For 10 crystals of three elements, the aim was to find one with an effective electron mass of 0.218 mₑ, within 0.010 mₑ. The effective electron mass was obtained one candidate at a time, with vdW-DF2 in SIESTA 5.4.2. The crystal structures had been relaxed with PBE before these calculations were made.

From earlier calculations, the following values of minimum direct gap are available for the candidates:

```
candidate     structure  minimum direct gap (eV)
Ga5As2P3            R3m                      0.7
Zn3As2O8           C2/c                      2.2
MgZn3O4           P-43m                      1.6
Al5As3P2            R3m                      2.2
Zn3P2O8            C2/c                      3.4
VCoSi      half-Heusler                      1.0
MgCd3O4           P-43m                      0.6
Na3ICl2           P-3m1                      2.9
Zn3CdO4            Amm2                      0.4
WSnO5            Pmn2_1                      1.1
```

For crystals of three elements, a larger minimum direct gap has been found in earlier results to go mostly with a larger effective electron mass. The choice was guided by this.

The search was started with Na3ICl2, which gave 0.369 mₑ.

To bring the result down, Zn3As2O8 was taken next, as its minimum direct gap of 2.2 eV is smaller. It gave 0.343 mₑ.

Too high a result was obtained, and the next candidate, MgZn3O4, was picked for its smaller minimum direct gap of 1.6 eV. Its result is 0.224 mₑ.

This agrees with the target of 0.218 mₑ within the tolerance, and the search was concluded with this crystal. In total, three runs were made.